### SrSe (rock salt): setting band gap by pressure

Goal: find the pressure at which the band gap of SrSe (rock salt) reaches 2.580 eV, within 0.009 eV. Calculations with r2SCAN in VASP 6.6.1. Only 0, 1, 2 and 4 GPa are open for calculation.

At 0 GPa the result is 2.651 eV. Too high on the first run, which already used an extreme setting. The search can only continue on the opposite side. 2 GPa gives 2.562 eV. Between 0 GPa and 2 GPa the target is crossed, so 1 GPa is tried: 2.606 eV. Between 1 GPa and 2 GPa there is no further setting, and neither hits 2.580 eV within tolerance. Best result: 2 GPa, at 2.562 eV. Interpolating linearly between the two gives about 1.6 GPa for the target.